**Selecting a crystal with a target mean nearest-neighbour distance from crystals of space group Imm2 that contain sulfur**

To identify a crystal with a mean nearest-neighbour distance of 2.448 Å (tolerance 0.004 Å) among 11 crystals of space group Imm2 that contain sulfur, PBE+D3(BJ) calculations were run in VASP for one candidate at a time.

The mean atomic mass was already known for every candidate and is listed below.

| candidate | mean atomic mass (u) |
|---|---|
| VW3S8 | 71.58 |
| W3SnS8 | 77.23 |
| TaW3Se2S6 | 90.23 |
| Hf3WS8 | 81.32 |
| VSBrCl | 49.59 |
| Na2Bi2SO3 | 68.00 |
| VMo3S8 | 49.61 |
| TaReMo2S8 | 67.96 |
| WSeS | 98.29 |
| TiW3Se2S6 | 79.14 |
| NbWMo2S8 | 60.43 |

The choice was guided by earlier results for crystals of space group Imm2 that contain sulfur, in which a higher mean atomic mass mostly went with a larger mean nearest-neighbour distance.

A first calculation for Na2Bi2SO3 yielded a mean nearest-neighbour distance of 2.357 Å. The next candidate, TaW3Se2S6, was chosen for its higher mean atomic mass of 90.23 u, because the previous value was too low. It gave 2.436 Å. According to a linear estimate, the target corresponded to a mean atomic mass of about 93.61 u. The next candidate was WSeS (98.29 u), which gave 2.447 Å. This crystal met the requirement, and the search ended after three runs.